### Screening crystals of space group P4/mmm for a given bulk modulus

Using PBEsol in VASP, calculate the bulk modulus of 11 crystals of space group P4/mmm one by one until one comes to 67.5 GPa within 7.0 GPa.

Previously calculated mean nearest-neighbour distance per candidate:

| candidate | mean nearest-neighbour distance (Å) |
|---|---|
| SrAlS2F | 2.332 |
| Al2RuOs | 2.586 |
| AgPd | 2.783 |
| LuAlIn2 | 3.107 |
| TaNbW2 | 2.778 |
| SrMgSe2 | 2.952 |
| Ti2Al5W | 2.740 |
| Hg2Ir | 2.748 |
| LiBi | 3.136 |
| YSc2InN4 | 2.314 |
| La2PSe | 2.993 |

Within crystals of space group P4/mmm, earlier results suggest that a larger mean nearest-neighbour distance mostly means a lower bulk modulus. Candidates picked with that in mind.

Run 1: LiBi, with a bulk modulus of 39.3 GPa.

Too low, so next a crystal with a smaller mean nearest-neighbour distance: La2PSe (mean nearest-neighbour distance 2.993 Å), which gives 79.7 GPa.

The last two results, joined by a straight line, meet the target at a mean nearest-neighbour distance of about 3.036 Å. Of the remaining crystals, LuAlIn2 (3.107 Å) is closest. It gives 69.5 GPa.

This crystal meets the target of 67.5 GPa. Search ended after three runs.